Here the question is which of 13 crystals of space group Immm reaches a maximum zone-centre phonon frequency without LO shift of 367 cm⁻¹ within 10 cm⁻¹, answered by calculating one candidate at a time with MACE-MPA-0 in MACE 0.3.16. Earlier calculations provide the mean nearest-neighbour distance of each candidate, as given in the table below.

```
candidate   mean nearest-neighbour distance (Å)
Sc2GaN3                                   2.178
TaNb2P3                                   2.463
LuSc2N3                                   2.273
Zr3V2N5                                   2.181
Co3Ni2Si10                                2.322
ZrHf4N5                                   2.250
Ta3WSi8                                   2.646
Ti5C2N3                                   2.116
Ta2NbC3                                   2.230
InSbSe3                                   2.872
CoRu2Si6                                  2.338
Sc2AlSi2                                  2.575
Hf2TiO6                                   2.135
```

The choice of candidates was guided by earlier results for crystals of space group Immm, in which those with a larger mean nearest-neighbour distance mostly show a lower maximum zone-centre phonon frequency without LO shift.

1. The first candidate is Sc2AlSi2, with a calculated maximum zone-centre phonon frequency without LO shift of 409 cm⁻¹.
2. Too high. A crystal with a larger mean nearest-neighbour distance is chosen, Ta3WSi8 (2.646 Å), and gives 368 cm⁻¹.

The search thus ends with this crystal, which meets the target within the tolerance.